## Searching films that contain arsenic for a wanted surface energy

Among 10 films that contain arsenic, I searched for one with a surface energy of 0.87 J/m², to within 0.02 J/m², calculating candidates one by one with HSE06 in VASP 6.6.1.

The mean nearest-neighbour distance of each candidate is known from earlier calculations:

| candidate | crystal structure | film | mean nearest-neighbour distance (Å) |
|---|---|---|---|
| SrZnAsF(100) | P4/nmm | 6.1 Å | 2.425 |
| Al4Sb2AsP(010) | Cm | 10.4 Å | 2.448 |
| Al2AsP(100) | Pmn2_1 | 5.9 Å | 2.354 |
| ZnAlAsSe(11-20) | R3m | 8.0 Å | 2.410 |
| AlInAs2(11-20) | P3m1 | 16.6 Å | 2.492 |
| Al3Ga3Sb2As3P(010) | Cm | 6.1 Å | 2.453 |
| AgPbAsS3(001) | P2_1/c | 10.8 Å | 2.394 |
| AlCdAsSe(11-20) | R3m | 8.2 Å | 2.459 |
| AlGa2As2P(010) | Imm2 | 11.9 Å | 2.387 |
| Al2BAs3(010) | Imm2 | 22.8 Å | 2.219 |

Earlier results for films that contain arsenic show that those with a larger mean nearest-neighbour distance mostly have a lower surface energy. I use this to guide the choice.

The first run, on AlInAs2(11-20), gives 0.53 J/m². Too low, so I move to a smaller mean nearest-neighbour distance and pick AlGa2As2P(010) (2.387 Å). The result is 0.66 J/m². To bring the value up I go to a smaller mean nearest-neighbour distance: Al2AsP(100) at 2.354 Å gives 0.86 J/m². I stopped here, since this crystal fits the target of 0.87 J/m².